## Finding the pressure that sets the volume per atom of RbHgBr3 (cubic perovskite)

At which pressure does the volume per atom of RbHgBr3 (cubic perovskite) reach 31.58 Å³, within 0.10 Å³? r2SCAN calculations in GPAW are used to find out. Runs are available only at 0, 1, 2, 3 and 4 GPa.

We begin at 0 GPa and obtain 34.77 Å³.

The last result is too high. Given that pressure lowers the volume per atom, the search continues with 2 GPa. The result there is 32.71 Å³.

A straight line through the last two runs reaches the target at about 3.1 GPa. The nearest available setting, 3 GPa, gives 31.91 Å³.

The step helped but did not suffice. At 4 GPa, further along, the result is 31.20 Å³.

The search ends without a match. Results for 3 GPa and 4 GPa, adjacent settings, lie on either side of 31.58 Å³, both outside the tolerance. The nearest is 3 GPa at 31.91 Å³. Interpolating linearly gives about 3.5 GPa.